Which of 10 crystals that contain gallium reaches a band gap of 2.3 eV? A deviation of up to 0.1 eV is accepted. The candidates are calculated one after the other, using vdW-DF2 in SIESTA 5.4.2. The geometries come from a prior relaxation with PBEsol. Known mean atomic masses of the candidates:

| candidate | structure | mean atomic mass (u) |
|---|---|---|
| Ga3InSb2P2 | Fmm2 | 78.68 |
| Ga4InSb5 | R3m | 100.25 |
| GaInSbP | Pmm2 | 84.32 |
| Ga2HgSn | Cm | 114.69 |
| GaP | wurtzite | 50.35 |
| GaN | wurtzite | 41.87 |
| InGaZnO4 | R3m | 44.85 |
| Al2GaAs3 | Imm2 | 58.08 |
| Ga2O3 | C2/m | 37.49 |
| Al2GaBN4 | P3m1 | 23.82 |

Among crystals that contain gallium, a higher mean atomic mass mostly goes with a smaller band gap. Earlier results show this. The search uses it as a guide.

1. The search starts with GaN. The calculated band gap is 2.0 eV.
2. The value lies below the target. So the next candidate should have a lower mean atomic mass. Ga2O3 is chosen, at 37.49 u. Its result is 2.2 eV.

This crystal matches the target of 2.3 eV. The search is complete after two runs.